Calculations with PBEsol in VASP were run to find the biaxial strain in the (0001) plane that brings the mean nearest-neighbour distance of HfRhGe (P-62m) to 2.548 Å, within 0.002 Å. At present, runs can be set up at -3, -2, -1 and 0 % only.

Starting at 0 %, the calculation yields 2.593 Å. So far the value is too high. Since stretching a crystal usually moves its atoms apart, the next setting lies on the side that corrects this, and −1 % gives 2.581 Å.

According to a straight line through the last two runs, about −3.7 % should meet the target. The run at −3 %, the closest setting, gives 2.548 Å. With 2.548 Å at −3 %, the target of 2.548 Å is met after three runs.